### Screening crystals of the Cu3Au type by Debye temperature

The task: among 8 crystals of the Cu3Au type, find one with a Debye temperature of 516.0 K, within 10.0 K. Each candidate is calculated in turn with LDA in GPAW.

Below is the mean nearest-neighbour distance of each candidate, taken from earlier calculations.

```
candidate  mean nearest-neighbour distance (Å)
YPd3                                      2.84
CdAu3                                     2.89
LaPd3                                     2.91
Al3Co                                     2.64
Ag3Au                                     2.84
Au3Rh                                     2.83
TiRh3                                     2.67
CuAu3                                     2.80
```

Earlier results for crystals of the Cu3Au type show a trend. Those with a larger mean nearest-neighbour distance mostly have a lower Debye temperature. This guides the choice.

First up: Al3Co, with a Debye temperature of 560.1 K.

Too high. We move to a larger mean nearest-neighbour distance and pick TiRh3 (2.67 Å). The result is 515.5 K.

This is within the tolerance. It is the crystal we were looking for.